This search goes through 12 crystals of space group I4/mmm that contain arsenic to find one whose Young's modulus is 46 GPa, within 4 GPa. Candidates are run one at a time with PET-OMat-S in UPET. The following table gives the formation energy for each candidate, as obtained in earlier calculations.

| candidate | formation energy (eV/atom) |
|---|---|
| Hf4As4C | -0.37 |
| Rb5Cd2As3 | -0.17 |
| Na5Cd2As3 | -0.34 |
| K5Cd2As3 | -0.25 |
| LaMnBiAs | -0.62 |
| CaMnBiAs | -0.44 |
| SrMnBiAs | -0.48 |
| SrVAs2 | -0.68 |
| Cs5Cd2As3 | -0.16 |
| Cd2Pt10AsP | -0.29 |
| La12AlGaAs2 | -0.38 |
| ScPd7As2 | -0.59 |

Earlier results for crystals of space group I4/mmm that contain arsenic show that those with a higher formation energy mostly have a lower Young's modulus. This guides which candidate to try next. The search begins with La12AlGaAs2, whose Young's modulus is 56 GPa. That is too high, so the next candidate has a higher formation energy: Na5Cd2As3, with -0.34 eV/atom. It gives 46 GPa. That settles it after two runs: this crystal is the one we were looking for.